We want the maximum zone-centre phonon frequency without LO shift of HfTe2 (single layer) to come to 170.51 cm⁻¹, within 0.50 cm⁻¹, by changing the biaxial strain in its plane. Calculations with PBE in VASP show when it does. Only the settings 0, +1, +2 and +3 % are available for runs.

Start with 0 %: the result is 176.16 cm⁻¹. The first result, taken at an end of the range, was too high. That leaves settings on one side only, so we go on with +2 %, which yields 170.25 cm⁻¹. This is within the tolerance, so the search stops here.